**Search over biaxial strain in the (111) plane for a specified in-plane stress of NbCo2 (cubic Laves)**

Using PBEsol in VASP 6.6.1, runs on NbCo2 (cubic Laves) are made at several values of biaxial strain in the (111) plane until the in-plane stress comes to 4.58 GPa, within 0.50 GPa. It should be recorded that runs were possible at -1, -0.5, +0.5 and +1 % and at no other settings.

The initial run at +0.5 % returned 2.47 GPa.
Given that more stretching needs more tensile stress, a value that is too low indicates on which side the next setting should lie. Accordingly, +1 % was chosen and gave 4.85 GPa.
This result falls within the accepted tolerance around the target of 4.58 GPa. No further setting was tested.